Which of these 13 crystals of four elements reaches a maximum zone-centre phonon frequency without LO shift of 669 cm⁻¹, within 20 cm⁻¹? We find out by running PBE in Quantum ESPRESSO on one candidate after another.

The table lists the bulk modulus of each candidate, as known from earlier calculations.

```
candidate	structure	bulk modulus (GPa)
ScAlCu2O4	P-3m1	153.21
ScAl2InN4	I-4	158.86
Y2ScAlN4	R3m	179.02
Sc2TaNbN4	P-6m2	263.98
ZnBeTeSe	P3m1	57.00
Cd2HgSeS2	P3m1	49.31
Y2ScInN4	C2/m	165.29
HfTiPb2O6	Fm-3m	167.96
MgZn2CdO4	Amm2	105.28
AlGaAg2O4	P-3m1	143.28
ZnAlInS4	R3m	73.95
Hg3TeSeS	P3m1	40.38
AlGa2As2P	P3m1	67.84
```

The choice is guided by earlier results for crystals of four elements, in which those with a higher bulk modulus mostly have a higher maximum zone-centre phonon frequency without LO shift.

Our first calculation, for Cd2HgSeS2, gives 266 cm⁻¹. That is too low, so next we take a crystal with a higher bulk modulus: Y2ScAlN4, whose bulk modulus is 179.02 GPa. It gives 626 cm⁻¹. Too low, so we move to a higher bulk modulus and try Sc2TaNbN4 (263.98 GPa), which gives 673 cm⁻¹. Close enough to 669 cm⁻¹. This crystal is the one we were after.